We searched 9 crystals that contain iridium for a crystal whose density of states near the Fermi level equals 0.94 states/eV per atom to within 0.02 states/eV per atom, calculating one candidate at a time with WC in Elk 10.4.9. Structural relaxation had been carried out beforehand with r2SCAN, and those structures were used without change.

The following table gives the mean atomic mass of each candidate, which was available beforehand.

```
candidate          mean atomic mass (u)
MgAlIr2 (Heusler)                 108.9
MgIr2Ge (Heusler)                 120.3
AlIr (CsCl type)                  109.6
TaIr2 (P6_422)                    188.5
TaCoIrRu (Pmmm)                   133.3
Al4CuPt2Ir (Cmmm)                  94.2
CoIrSi4 (P4/mmm)                   60.6
Al3NiCuIr (P4mm)                   65.9
CuIrW2 (Pmm2)                     155.9
```

Among crystals that contain iridium, earlier results showed that the density of states near the Fermi level was mostly higher where the mean atomic mass was higher, and candidates were chosen accordingly.

The first candidate was CuIrW2, for which the density of states near the Fermi level came out as 0.65 states/eV per atom. As the last result was too low, the search moved to a higher mean atomic mass and took TaIr2 (188.5 u), giving 0.94 states/eV per atom. This crystal met the requirement, and the search ended after two runs.